Finding the pressure at which AlIr (CsCl type) has a given lattice parameter a

Exercise: at which pressure does the lattice parameter a of AlIr (CsCl type) reach 2.9909 Å, within 0.0020 Å? We answer this with calculations using PBE in CP2K. The runs can be done at 0, 2.5, 5 and 10 GPa. No other settings are possible.

The first setting is 2.5 GPa. The value there is 2.9998 Å.

We have a value that is too high. It is known that pressure usually shortens the lattice parameters. This points to 10 GPa as the next setting. That run gives 2.9710 Å.

By a linear estimate, the target is reached at about 4.8 GPa. We take 5 GPa, the nearest setting. The run gives 2.9898 Å.

The result lies within the tolerance. We are done after three runs.